# Which of the crystals of space group Imm2 meets the isotopically pure lattice thermal conductivity at 300 K requirement

Which of 11 crystals of space group Imm2 has an isotopically pure lattice thermal conductivity at 300 K of 5 W/(m K), within 1 W/(m K)? To answer this, the isotopically pure lattice thermal conductivity at 300 K is calculated with r2SCAN in the unnamed plane-wave code for one candidate after another.

Each candidate's mean atomic mass is already available and is shown in the table below.

```json
[
  {"candidate": "Ga5Sb2As3", "mean atomic mass (u)": 81.69},
  {"candidate": "Al5Sb2As3", "mean atomic mass (u)": 60.32},
  {"candidate": "Ga2Se2S", "mean atomic mass (u)": 65.89},
  {"candidate": "In5Sb2As3", "mean atomic mass (u)": 104.24},
  {"candidate": "Cu2GeSe3", "mean atomic mass (u)": 72.77},
  {"candidate": "Ga2In3P5", "mean atomic mass (u)": 63.88},
  {"candidate": "Al3Sb2P", "mean atomic mass (u)": 59.24},
  {"candidate": "Cd3Te2Se", "mean atomic mass (u)": 111.90},
  {"candidate": "Al2Ga3N5", "mean atomic mass (u)": 33.32},
  {"candidate": "Zn2CdS3", "mean atomic mass (u)": 56.56},
  {"candidate": "Cu2GeS3", "mean atomic mass (u)": 49.32}
]
```

In earlier results for crystals of space group Imm2, the mean atomic mass and the isotopically pure lattice thermal conductivity at 300 K mostly move in opposite directions, so that a higher mean atomic mass tends to mean a lower isotopically pure lattice thermal conductivity at 300 K. The candidates are picked with this in mind.

The search begins with Ga2In3P5. Its isotopically pure lattice thermal conductivity at 300 K is 39 W/(m K). This is too high, so the next candidate has a higher mean atomic mass: Ga5Sb2As3, whose mean atomic mass is 81.69 u. It gives 20 W/(m K). From the last two results, a straight line reaches the target at a mean atomic mass of roughly 95.75 u. The remaining candidate closest to this is In5Sb2As3, at 104.24 u, and it gives 11 W/(m K). Since the value is too high, the next choice is Cd3Te2Se, with a higher mean atomic mass of 111.90 u. The result is 5 W/(m K). The result lies within the tolerance, which makes this the crystal the search set out to find.